## Controlling the volume per atom of Ba2ZrS4 (I4/mmm) through the biaxial strain in the (001) plane

Calculations with LDA in SIESTA were used to establish the biaxial strain in the (001) plane at which Ba2ZrS4 (I4/mmm) attained a volume per atom of 26.28 Å³, with a tolerance of 0.04 Å³. The grid of settings comprised -1, -0.5, 0, +0.5 and +1 % only.

Starting at 0 %, we obtained 26.49 Å³. The run so far had given a value that was too high. The next setting, -0.5 %, was taken on the side indicated because stretching a crystal usually gives it more volume. It yielded 26.30 Å³. With this result inside the tolerance, the search ended.